This experiment determines, with PBE in VASP 6.6.1, the share of Ge replaced by Sn at which SiGe3S8 (C2) has a lattice parameter b within 0.020 Å of 8.503 Å. Only the settings 0, 33.3, 66.7 and 100 % are available for the calculations.

Run 1, at 0 %, gives 8.385 Å. Since the result at the extreme setting was already too low, the search continues on the one remaining side with 66.7 %, which gives 8.614 Å. On a linear estimate the target lies at about 34 %. Of the settings available, 33.3 % is nearest. It gives 8.500 Å. With this result inside the tolerance, the search is concluded.